**Selection of a crystal with a target orbital moment of the most magnetic element from crystals of three elements**

To find which of 9 crystals of three elements has an orbital moment of the most magnetic element of 0.023 μB within 0.002 μB, calculations with LDA in GPAW were carried out candidate by candidate.

The maximum atomic spin moment of each candidate, as known from earlier calculations, is listed in the following table.

```
candidate	structure	max. spin moment of an atom (μB)
MnNi6Sn	P4/mmm	2.66
MnFe3Co2	P-3m1	2.36
Co2NiRh	Pmm2	1.65
CrCo2Ge	Heusler	1.90
MnInPd2	Heusler	3.62
Fe2CoGe	F-43m	2.49
MnFe2Co	P4/mmm	2.02
MnAu2Sn	Heusler	3.67
MnGaNi2	I4/mmm	2.92
```

In the search, use was made of the tendency, seen in earlier results for crystals of three elements, of a larger maximum atomic spin moment to go mostly with a lower orbital moment of the most magnetic element.

First, MnFe3Co2 was calculated, yielding an orbital moment of the most magnetic element of 0.063 μB. The target having been exceeded, MnInPd2 was chosen for its larger maximum atomic spin moment of 3.62 μB. Its calculation gave 0.023 μB. This crystal was therefore identified as the one sought, after two runs.